This brief searches 10 crystals of space group P2_1 for a band gap of 5.27 eV within 0.10 eV. Candidates are calculated one by one with LDA in VASP. Before the calculations, the structures were relaxed using PBEsol. Known values of mean atomic mass for all candidates are as follows.

```json
[
  {"candidate": "ZnH4SeN2", "mean atomic mass (u)": 22.05},
  {"candidate": "AlPO4", "mean atomic mass (u)": 20.33},
  {"candidate": "SiGeN2O", "mean atomic mass (u)": 28.95},
  {"candidate": "MnAlFeAs", "mean atomic mass (u)": 53.17},
  {"candidate": "RuMoGe2", "mean atomic mass (u)": 85.57},
  {"candidate": "NbAlO4", "mean atomic mass (u)": 30.65},
  {"candidate": "Ir2SbAsS2", "mean atomic mass (u)": 107.54},
  {"candidate": "LuTaO4", "mean atomic mass (u)": 69.99},
  {"candidate": "VMnSi2", "mean atomic mass (u)": 40.51},
  {"candidate": "Al2CoNi", "mean atomic mass (u)": 42.90}
]
```

Earlier results for crystals of space group P2_1 show that those with a higher mean atomic mass mostly have a smaller band gap, which guides the choice. First comes Al2CoNi. Its band gap is 0.00 eV. That is too low. The next candidate has a lower mean atomic mass: AlPO4 (20.33 u), which gives 5.33 eV. This crystal is the one sought, and the search ends.